**Finding the biaxial strain in the (0001) plane that gives Pb4SeS3 (R-3m) a chosen density**

Calculations with MACE-MPA-0 in MACE 0.3.16 locate the biaxial strain in the (0001) plane at which the density of Pb4SeS3 (R-3m) comes to 7.734 g/cm³, accepting a deviation of 0.020 g/cm³. We compute this quantity only at -4.5, -3, -1.5 and 0 %.

The first run, at 0 %, gives 7.444 g/cm³. Because stretching a crystal usually lowers its density and the present value is too low, we choose -3 % as the next setting. It gives 7.662 g/cm³.

Drawing a straight line through the two latest results places the target at about -4.0 %. At the nearest setting, -4.5 %, we find 7.782 g/cm³. The neighbouring settings -4.5 % and -3 % bracket the target of 7.734 g/cm³, yet both results lie outside the tolerance. Setting -4.5 % comes closest at 7.782 g/cm³. Linear interpolation between the two places the target near -3.9 %.